At which pressure does the mean nearest-neighbour distance of Li2TaSbO6 (P4/m) reach 2.020 Å, within 0.002 Å? Calculations with PBE in Quantum ESPRESSO answer this. Only the values 0, 3, 6 and 12 GPa can be sampled in the calculations.

The search begins at 0 GPa, which gives 2.064 Å.

The value so far is too high. We know that pressure usually brings the atoms closer together. The next run therefore used 6 GPa. It gave 2.041 Å.

From a straight line through the last two points, the target lies at about 11.5 GPa. The run at 12 GPa gives 2.021 Å.

This meets the target of 2.020 Å within the tolerance. The search ends.

Below is the full list of runs, in the order in which they were made.

| pressure (GPa) | mean nearest-neighbour distance (Å) |
|---|---|
| 0 | 2.064 |
| 6 | 2.041 |
| 12 | 2.021 |